This search covers 15 crystals of space group I4/m. The goal is a density of 3.1 g/cm³, within 0.3 g/cm³. Candidates are calculated one at a time with r2SCAN in VASP.

Each candidate comes with a known mean atomic mass. Here are the values.

```
candidate    mean atomic mass (u)
Sr2TiNbO6                      41
Sr2ScNbO6                      41
Mg5TeS4                        38
In2TeS4                        69
Sr2MgWO6                       48
Sr2TiIrO6                      51
Zr9Pd11                       100
Sr2HfSnO6                      57
La2InRuO6                      59
In6TeSe2S12                    65
Hf4CrN5                        84
Ta4N5                          88
CaWPb2O6                       73
Ga2InAgS4                      61
Ba2NbBiO6                      67
```

Among crystals of space group I4/m, a higher mean atomic mass mostly goes with a higher density. This is known from earlier results. It guides the choice of candidates.

The first candidate is Ba2NbBiO6. Its density comes out as 7.1 g/cm³.

The result is above the target. The next candidate should have a lower mean atomic mass. We take Sr2TiNbO6, whose mean atomic mass is 41 u. It gives 5.4 g/cm³.

The last result is too high. We therefore try Mg5TeS4, whose mean atomic mass of 38 u is lower. This gives 3.2 g/cm³.

The tolerance is met. We have found the crystal we were looking for.